Search over strain along [110] under uniaxial stress for Ta5Ge3 (I4/mcm). Target volume per atom: 16.73 Å³ within 0.01 Å³. Each run is a PET-OMat-S calculation in UPET. Calculations can be done for -1, -0.5, 0, +0.5 and +1 % and for no other settings.

Run 1, at +0.5 %: 16.85 Å³.
Current value: too high. Since stretching a crystal usually gives it more volume, the search moves toward 0 %. The run at 0 % gives 16.80 Å³.
A straight line through the last two runs reaches the target at about -0.70 %. The nearest available setting is -0.5 %. It gives 16.76 Å³.
Drawing a straight line through the two latest runs points to about -0.88 %. So the next run is at -1 %, which gives 16.73 Å³.
This is close enough. The search is complete after four runs.